# Determination of the thickness of a film with (100) faces that yields a prescribed mean nearest-neighbour distance in Ca3Hg2 (P4/mbm)

Calculations with PBEsol in Quantum ESPRESSO are used to find the thickness of a film with (100) faces for which Ca3Hg2 (P4/mbm) attains a mean nearest-neighbour distance of 3.12 Å, to within 0.01 Å. The settings considered here are restricted to 4.2, 8.4, 12.6 and 16.7 Å.

The search is begun at 8.4 Å, where 3.09 Å is found. As the value lies below the target and one run alone does not indicate the trend, 4.2 Å is tried next, giving 3.06 Å. Since the value departed from the target, the direction is reversed and 16.7 Å is examined, giving 3.14 Å. As 8.4 Å and 16.7 Å give values on either side of the target, the setting 12.6 Å between them is examined, yielding 3.12 Å. With this value, the target of 3.12 Å is met within the tolerance, so the search was ended after four runs.